Selection of a candidate from crystals that contain silver on the basis of band gap

The aim of this search is to identify, among 11 crystals that contain silver, one whose band gap equals 1.52 eV to within 0.07 eV. Each candidate was calculated individually with tblite at the GFN1-xTB level.

The volume per atom of each candidate, as known from earlier calculations, is listed in the table below.

```
candidate	volume per atom (Å³)
CuAg3Br4 (Pm-3m)	23.927
ZnAg6Cl8 (Fm-3m)	22.454
Ag2BrCl (Fd-3m)	23.395
CuAgHgI4 (P222)	36.300
Ag2IBr (P4/nmm)	27.117
CdAgC12 (P6/mmm)	14.688
NaAg4Br5 (C2/m)	24.696
CuAgCl2 (P3m1)	23.695
LiAg3I4 (C2/m)	28.104
LiAg3Cl4 (P-43m)	24.625
Cu3AgBr4 (Pm-3m)	21.357
```

The choice of the next candidate draws on earlier results for crystals that contain silver, in which a larger volume per atom was mostly accompanied by a larger band gap.

The first calculation, for CdAgC12, yields a band gap of 0.00 eV. The result is under the target, so we moved to CuAg3Br4, a crystal with a larger volume per atom (23.927 Å³). Its value is 1.56 eV. This crystal meets the requirement, and no further candidates were examined.